On the strain along [010] under uniaxial stress required for a specified effective hole mass in TiO2 (Pnma)

For TiO2 (Pnma), the strain along [010] under uniaxial stress is to be found at which the effective hole mass equals 1.63 mₑ within 0.02 mₑ. To this end, a series of calculations is performed in the unnamed plane-wave code with r2SCAN. Runs were possible at -1.5, 0, +1.5 and +3 % only, and the discussion below is confined to these settings.

A first run is made at 0 %, yielding 1.94 mₑ.

As the value exceeds the target and the direction of change is not yet known, a second run is carried out at -1.5 %. It gives 1.95 mₑ.

The value moved away from the target, so the next calculation is made on the opposite side, at +1.5 %. It gives 1.73 mₑ.

A linear estimate based on the last two runs places the target near +2.9 %. The closest setting that can be used is +3 %, and there the result is 1.62 mₑ.

This is sufficiently close to the target value of 1.63 mₑ, and the search ends here.